The aim here is to find the share of In replaced by Ga at which the lattice parameter a of InSb (zinc blende) equals 6.6071 Å to within 0.0200 Å. The calculations use PBE as implemented in CP2K. Calculations are available only at 0, 25, 50, 75 and 100 %.

A first calculation at 50 % yields 6.4570 Å. Since the result is too low and its dependence on the setting is not yet known, a second run follows at 75 %. It yields 6.3527 Å.

A linear estimate from the last two runs places the target near 14 %. The closest setting that can be used is 25 %, and it yields 6.5589 Å. Since the last step did not go far enough, the setting is advanced to 0 %, which yields 6.6615 Å. Between 0 % and 25 % no further setting is available, and neither of their results lies within the tolerance of the target value. The target, 6.6071 Å, would be reached at about 13 % on a straight line between them. The closest result is that of 25 %, 6.5589 Å.